Finding the biaxial strain in the (0001) plane that gives HfTiSi2C4 (P3m1) a set in-plane stress

At which biaxial strain in the (0001) plane would the in-plane stress of HfTiSi2C4 (P3m1) come to 4.7 GPa, within 1.0 GPa? We answered this with PET-OMAD-S runs in UPET. Runs were possible only at -3, -1.5, +1.5 and +3 %.

At +3 %, the first result was 9.3 GPa. The value was too high. Since more stretching needs more tensile stress, the next run used +1.5 %, which gave 4.9 GPa. The value was within the tolerance, which ended the search.